Choosing among crystals of three elements to match a set minimum optical phonon frequency

Which of 10 crystals of three elements has a minimum optical phonon frequency of 54 cm⁻¹, to within 7 cm⁻¹? Calculations with r2SCAN in the unnamed code, one candidate at a time, answer this. Earlier calculations give the following bulk moduli for the candidates.

| candidate | bulk modulus (GPa) |
|---|---|
| MgAl3B8 (Pmmm) | 190 |
| Rb2SnCl6 (Fm-3m) | 14 |
| ZrTiC2 (I4_1/amd) | 240 |
| Al3BiO6 (R3) | 196 |
| Ta2AlCu (P4/mmm) | 178 |
| In3AsP2 (P3m1) | 65 |
| Ti2InB (P6_3/mmc) | 111 |
| ZrCoP2 (P4/nmm) | 169 |
| YAlO3 (R32) | 188 |
| In4Se3S3 (R32) | 74 |

Earlier results for crystals of three elements show that those with a higher bulk modulus mostly have a higher minimum optical phonon frequency, which guides the choice. A first calculation, for Ti2InB, yields a minimum optical phonon frequency of 63 cm⁻¹. Too high, then, so we look for a lower bulk modulus and pick In4Se3S3 (74 GPa). The result is 54 cm⁻¹. That matches the target of 54 cm⁻¹, and the search stops after two runs.